Dependence of the density of Hf8C5 (R-3m) on the share of Hf replaced by Ta

At what share of Hf replaced by Ta does the density of Hf8C5 (R-3m) come to 14.913 g/cm³, within 0.100 g/cm³? To find out, calculations were run with PBEsol in the unnamed plane-wave code. Calculations are available only at the settings 0, 12.5, 62.5, 87.5 and 100 %.

The initial run is made at 62.5 % and gives 14.203 g/cm³. A second point is needed, as the value is too low but one run cannot show which way to go. At 0 %, the result is 12.742 g/cm³. From the last two runs, a linear estimate puts the target at roughly 93 %. At 87.5 %, the nearest setting available, the result is 14.708 g/cm³. A straight line through the last two runs reaches the target at about 97 %. The nearest available setting is 100 %, which gives 14.950 g/cm³. This is close enough to the target of 14.913 g/cm³, and the search stops.

Each run mentioned above appears in the table below, listed in the order of its calculation.

| share replaced (%) | density (g/cm³) |
|---|---|
| 62.5 | 14.203 |
| 0 | 12.742 |
| 87.5 | 14.708 |
| 100 | 14.950 |